The target is a density of 5.176 g/cm³ for CaTe (rock salt), within 0.040 g/cm³, and the setting to be found is the pressure. All runs use PBEsol in GPAW. Only the settings 0, 2, 4, 6 and 8 GPa can be used for the calculations.

Starting at 0 GPa, the calculation gives 4.460 g/cm³. So far the result is too low. It is known that pressure raises the density, and this points to 4 GPa as the next setting. That run gives 4.845 g/cm³. The straight line through the last two points crosses the target at about 7.4 GPa. Running at 8 GPa, the closest available setting, gives 5.160 g/cm³. That result is close enough to 5.176 g/cm³, and the search stops.